The aim is to find the pressure that brings the density of CdCu4HgSn2Te8 (Amm2) to 6.9 g/cm³ within 0.1 g/cm³. We calculate this with SOGGA in VASP. We compute this quantity only at 0, 2, 4 and 8 GPa.

The search begins at 0 GPa, which yields 6.5 g/cm³.

So far the value is too low. The known trend that pressure raises the density points toward 2 GPa, and the run there produces 6.7 g/cm³.

The straight line through the two most recent points crosses the target at roughly 4.0 GPa. Running at 4 GPa, as close as the settings allow, gives 6.9 g/cm³.

The result meets the tolerance, and no further runs are needed.